RbTiPBr2 (P-6m2): share of Rb replaced by K needed for a given lattice parameter c

For RbTiPBr2 (P-6m2), the question is which share of Rb replaced by K gives a lattice parameter c of 9.238 Å within 0.020 Å. Each run is a PBEsol calculation in VASP. The entries for this crystal cover 0, 33.3, 66.7 and 100 % and no other settings.

Starting at 0 %, the run gives 9.568 Å. A value above the target at the end of the range leaves only one direction open. The run with 66.7 % comes next and gives 9.329 Å. A straight line through the last two runs reaches the target at about 92 %. The nearest available setting, 100 %, gives 9.235 Å. With this run the target of 9.238 Å is reached within the tolerance, after three runs in all.

In the following table, the runs are listed in the order in which they were carried out.

| share replaced (%) | c (Å) |
|---|---|
| 0 | 9.568 |
| 66.7 | 9.329 |
| 100 | 9.235 |